**Which of the films that contain silicon has the wanted ionisation energy**

Target: an ionisation energy of 8.17 eV, within 0.10 eV. The candidates are 8 films that contain silicon. We run PBE+D3(BJ) calculations in GPAW, one crystal after another. We did not relax the structures again here. They had already been relaxed with PBEsol. For each candidate, the band gap is known from earlier calculations. The table lists these values.

```
candidate,crystal structure,film,band gap (eV)
Si15Sb2N18(0001),–,"7 Å, Sb at the surface",1.53
Si2GeN4(010),P2_1/m,4.4 Å,0.73
Si2SeO3(0001),–,"7 Å, Se at the surface",2.40
SiGeO4(001),P2_1/c,7.0 Å,2.88
SiGe2Sn(11-20),R3m,"6.2 Å, H-capped",1.38
SiCO4(110),C222_1,4.4 Å,6.59
Mg2Si(110),antifluorite,8.9 Å,0.51
SiO2(0001),P3_221,12.7 Å,3.99
```

The choice is guided by earlier results for films that contain silicon. They show that a larger band gap mostly comes with a higher ionisation energy.

Candidate 1 is Si2GeN4(010). It gives 5.90 eV. The result is below the target. The next candidate should have a larger band gap. We take SiO2(0001), whose band gap is 3.99 eV, and get 8.11 eV. The result is close enough to the target. So this crystal is the one we wanted.